This memo reports a search among 12 films that contain lanthanum for one with an ionisation energy of 5.9 eV, to within 0.1 eV. Candidates are calculated one after another with HSE06@PBE using GPAW. Structures used here had been relaxed beforehand with r2SCAN. From earlier calculations, the band gap of each candidate is:

\begin{tabular}{lrrr}
\hline
candidate & crystal structure & film & band gap (eV) \\
\hline
LaLuO3(11-20) & P3m1 & 5.6 Å & 4.042 \\
LaTaSiGeO8(100) & I-4m2 & 3.5 Å & 3.930 \\
CaLaAlO4(100) & I4mm & 7.4 Å & 4.544 \\
LaOF(0001) & R-3m & 20.1 Å & 5.967 \\
LaCO(010) & C2/m & 7.9 Å & 4.482 \\
LaSO(110) & Cmce & 8.0 Å & 3.018 \\
LaHS(100) & P4/nmm & 12.2 Å & 1.701 \\
LaYO3(10-10) & R32 & 5.2 Å & 3.697 \\
NaLaTe2(10-10) & R-3m & 6.6 Å & 2.177 \\
LaAsTe(010) & Pnma & 8.3 Å & 1.336 \\
La2O3(0001) & P-3m1 & 6.0 Å & 5.374 \\
NaLaO2(11-20) & R-3m & 5.4 Å & 3.111 \\
\hline
\end{tabular}

Within films that contain lanthanum, the band gap and the ionisation energy have tended to rise together: those with a larger band gap mostly have a higher ionisation energy. This informs the choice.

1. First up is LaCO(010), at 5.4 eV.
2. Next, CaLaAlO4(100), picked for its larger band gap of 4.544 eV because the last value was too low. It returns 5.9 eV.

Target of 5.9 eV met. This crystal is the one the search was after.